Among 17 crystals that contain aluminium, which one reaches a minimum direct gap of 7.0 eV, within 0.3 eV? Candidates are calculated one by one with LMBJ in VASP 6.6.1. The crystal structures had been relaxed with r2SCAN before these calculations. Below is the mean atomic mass of each candidate, which is known in advance.

| candidate | mean atomic mass (u) |
|---|---|
| Al2O3 (C2/m) | 20.4 |
| AlGaTe2 (I4/mcm) | 88.0 |
| GaAlP2 (Pmn2_1) | 39.7 |
| AlAgTe2 (I-42d) | 97.5 |
| GaAlAs2 (Pmn2_1) | 61.6 |
| AlGaInSb3 (Imm2) | 96.1 |
| AlGa2Sb2As (Imm2) | 80.8 |
| AlGaInP3 (Imm2) | 50.7 |
| MgAl2O4 (spinel) | 20.3 |
| AlGa2AsP2 (Imm2) | 50.5 |
| Al3As2P (I-4m2) | 43.6 |
| AlGaSe2 (I4/mcm) | 63.7 |
| AlIn2Sb3 (P3m1) | 103.7 |
| GaAlSb2 (Pmn2_1) | 85.1 |
| Al3Sb2As (Imm2) | 66.6 |
| GaAlN2 (Pmn2_1) | 31.2 |
| AlGaInAs3 (Imm2) | 72.7 |

To pick the next candidate, it helps that earlier results for crystals that contain aluminium show the minimum direct gap mostly falling as the mean atomic mass rises: a higher mean atomic mass tends to mean a smaller minimum direct gap. Starting with AlGaInP3, the result is 2.3 eV. Since the result is below the target, I picked Al2O3, with a lower mean atomic mass of 20.4 u, and got 7.1 eV. Close enough: this is the crystal that was wanted.